# Choosing from crystals of three elements on the basis of mean nearest-neighbour distance

Candidates are drawn from 9 crystals of three elements, and for each in turn the mean nearest-neighbour distance is calculated with rev-vdW-DF2 in VASP. The aim is a value of 2.805 Å, within 0.030 Å.

Each candidate's mean atomic mass, known beforehand, is given in the table below.

```
candidate            mean atomic mass (u)
Zr2Te3Se (P3m1)                     107.4
Ti2CO2 (I4/mmm)                      27.9
Sc4Te5Se (Cm)                        89.7
CdSn2O3 (Cmme)                       66.3
Cd3HgTe4 (Cm)                       131.0
GeBi4Te7 (P-3m1)                    150.1
TiWTe4 (Cm)                         123.7
TeH2O4 (P2_12_12_1)                  27.7
BiSBr (Pnma)                        107.0
```

Within crystals of three elements, earlier work shows that a larger mean nearest-neighbour distance is mostly found together with a higher mean atomic mass, and candidates are chosen accordingly.

CdSn2O3 is taken first. Its mean nearest-neighbour distance is 2.201 Å.

The result falls short of the target. The next candidate is therefore Zr2Te3Se, whose mean atomic mass is higher at 107.4 u, and it yields 2.850 Å.

The straight line through the two most recent results meets the target at a mean atomic mass of about 104.6 u. Nearest of the rest is BiSBr, at 107.0 u, with a result of 2.778 Å.

This crystal meets the target within the tolerance and is the one sought, found after three runs.